Screening crystals of three elements by effective electron mass

The task: find, among 10 crystals of three elements, a crystal whose effective electron mass equals 0.393 mₑ to within 0.030 mₑ. PBEsol calculations in VASP handle one candidate at a time.

We start from the minimum direct gap of the candidates, which earlier calculations provide and the following table shows.

```
candidate,structure,minimum direct gap (eV)
Mg5TeS4,R3m,1.07
Hf2Si3C5,P3m1,1.24
Al4Sb3As,P-43m,0.86
Pb2OF2,P4_2/nmc,2.94
Y2In5N7,R-3m,0.84
Al3BiO6,Pm,1.05
HgPbS2,P-4m2,0.95
Li2GeF6,P321,6.31
MgCN2,I-42d,4.34
Hf2N2O,C2/m,2.21
```

For crystals of three elements, earlier results link a larger minimum direct gap mostly to a larger effective electron mass. We pick candidates with this in mind.

1. First we compute Hf2N2O and find an effective electron mass of 1.346 mₑ.
2. The value lies above the target, so the next candidate has a smaller minimum direct gap: Al4Sb3As at 0.86 eV, giving 0.169 mₑ.
3. A straight line through the last two results places the target at a minimum direct gap of about 1.12 eV. Among the remaining candidates, Mg5TeS4 comes nearest, with 1.07 eV, and gives 0.234 mₑ.
4. Too low, so we turn to a larger minimum direct gap and pick Hf2Si3C5 (1.24 eV). The result is 0.727 mₑ.

To meet the target of 0.393 mₑ, the wanted crystal should have a minimum direct gap between 1.07 eV and 1.24 eV, as the rule and the results so far indicate. No candidate that remains untried lies there. The search ends with Mg5TeS4 nearest, at 0.234 mₑ.